At what biaxial strain in the (100) plane does Ti4Si3Ge (P2/m) reach a mean nearest-neighbour distance of 2.5827 Å, to within 0.0040 Å? I run PET-OMAD-S calculations in UPET 0.3.1 to answer that. The available runs cover -1, 0, +1 and +2 %, with nothing in between.

Starting at 0 %, I get a value of 2.6082 Å.

At this point the result is too high, and stretching a crystal usually moves its atoms apart. That points to -1 %, and the run there gives 2.5850 Å.

This lies within the tolerance, so I stop the search.